Question: at which strain along [001] under uniaxial stress does the uniaxial stress of Ti3NbSi2Ge2 (Pmmm) reach 1.44 GPa, within 0.30 GPa? We answer this with PBEsol calculations in GPAW 26.7.0. Runs can be done at -2, -1, +1 and +2 % and nowhere else. Any answer has to come from one of these settings.

We start at -1 %. The result is -1.33 GPa. The last result is too low. The relevant physics is that more stretching needs more tensile stress. +2 % lies on the side this suggests. Its result is 2.49 GPa. From a linear estimate, the target lies at about +1.2 %. We pick +1 %, the nearest available setting, and get 1.27 GPa. This matches 1.44 GPa within the tolerance. No further runs are needed.